The ionisation energy of films that contain scandium: locating a chosen value

Which of 13 films that contain scandium has an ionisation energy of 4.020 eV, within 0.100 eV? The ionisation energy is calculated with PBEsol in VASP 6.6.1 for one candidate at a time.

Earlier calculations provide the band gap for every candidate, as collected in the following table.

```
candidate          crystal structure                    film  band gap (eV)
Y2Sc4Ga3N9(10-10)                  –   8 Å, Y at the surface           0.94
CaSc2ZrO6(010)                P2_1/c                   7.7 Å           3.68
NaScSi2O6(001)                  C2/c                  10.3 Å           2.40
YScN2(010)                      C2/m                   8.3 Å           0.27
Y2Sc2InN5(110)                  I4mm                   4.7 Å           0.63
Sc2GaN3(110)                  I4/mmm                   6.6 Å           1.24
LaYSc2O6(010)                     Cm                   5.2 Å           2.85
Sc2AlIn3N6(010)                 C2/m                  14.4 Å           0.41
NaScZn4N4(100)                  P2/m                  17.3 Å           0.87
Sc2AlN3(001)                    Immm                  18.3 Å           0.56
ScPdSb(110)             half-Heusler                   4.4 Å           0.50
YScIn2N4(11-20)                    –   7 Å, Y at the surface           1.18
ScGa3O6(0001)                      –  9 Å, Sc at the surface           2.58
```

Since earlier results for films that contain scandium show a larger band gap mostly going with a higher ionisation energy, the candidates are chosen accordingly.

To begin with, Y2Sc2InN5(110) is calculated and yields 3.206 eV. That is too low, so a crystal with a larger band gap comes next: Sc2GaN3(110), whose band gap is 1.24 eV. It gives 3.921 eV. The crystal thus meets the target within the tolerance, and the search ended.